Problem: find the share of Al replaced by Ga for which the mean nearest-neighbour distance of Al2Ru (Fddd) equals 2.5540 Å within a tolerance of 0.0005 Å. Calculations use PBEsol in VASP 6.6.1. Consider only 0, 25, 50, 75 and 100 %, since runs at any other setting are not possible here.

A first calculation at 50 % gives 2.5576 Å. The result exceeds the target. With only one run the direction is unknown, so we calculate at 100 % as well and obtain 2.5526 Å. A straight line through the last two runs reaches the target at about 86 %. The nearest available setting is 75 %, which gives 2.5552 Å. Result. Between 75 % and 100 % there is no further setting, and the target 2.5540 Å lies between their results. Neither is within the tolerance. The best available choice is 75 %, which gives 2.5552 Å. Interpolating linearly, the target corresponds to about 87 %.

All runs are tabulated below in the order performed.

```
share replaced (%)  mean nearest-neighbour distance (Å)
50                                               2.5576
100                                              2.5526
75                                               2.5552
```